Search over strain along [001] under uniaxial stress for a wanted uniaxial stress of NiGe (Pnma)

The question was at which strain along [001] under uniaxial stress the uniaxial stress of NiGe (Pnma) reaches 1.09 GPa, within 0.20 GPa. It was answered by calculations with PBEsol in the unnamed plane-wave code. The answer has to be looked for among -2, -1, +1 and +2 %, since runs are possible at these settings only.

A first run was made at +2 % and gave 2.17 GPa. So far the value is too high. The next setting, +1 %, was picked on the side indicated by the fact that more stretching needs more tensile stress, and it gave 1.13 GPa. This agrees with the target of 1.09 GPa within the tolerance. In total, two runs were made.